Adjusting pressure to reach a chosen volume per atom for ZnCd3S4 (P-43m)

Runs with Stillinger-Weber in LAMMPS 22 Jul 2025 are used to pin down the pressure at which the volume per atom of ZnCd3S4 (P-43m) equals 22.963 Å³, to within 0.090 Å³. For reference, the available settings are 0, 1.5, 3, 4.5 and 6 GPa, and no others.

First run at 0 GPa: 23.538 Å³. Because pressure lowers the volume per atom, and the current value is too high, 1.5 GPa is the setting to try next. It gives 23.009 Å³. This meets the target of 22.963 Å³ to within the tolerance, and the search ends.